**Finding a target volume per atom among crystals that contain aluminium**

To find, among 14 crystals that contain aluminium, the one with a volume per atom of 14.00 Å³, within 0.70 Å³, I calculated the candidates one by one using PET-MAD-S 1.6 in UPET. The mean atomic mass, which did not need calculating, is given for each candidate in the table below.

```
candidate     structure  mean atomic mass (u)
Al2In3Sb3As2       Imm2                    91
AlGa2In2BAs6         Cm                    71
TaAl6W             C2/m                    66
Al2CuAgTe4          I-4                    92
Y2AlIn2N5          Imm2                    50
AlIn3P2N2          Amm2                    58
YScAl2N4           Pmm2                    30
Al4As3P            Pmm2                    45
Al3Mo2           I4/mmm                    55
Nb6AlBi            Pm-3                    99
ScAl2BAs4          P3m1                    51
AlBSbAs          Pmc2_1                    59
Al2AsP             Ima2                    40
Al6InAs2N5         Imm2                    35
```

For crystals that contain aluminium, earlier results show the mean atomic mass and volume per atom mostly rise together: where the mean atomic mass is higher, the volume per atom is mostly larger as well. That guided the choice. The first candidate was Al2CuAgTe4, with a volume per atom of 29.04 Å³. Being too high, the result pointed to a crystal with a lower mean atomic mass. That was Al6InAs2N5, at 35 u, with a result of 13.84 Å³. That matches 14.00 Å³, so this crystal is the one the search was after.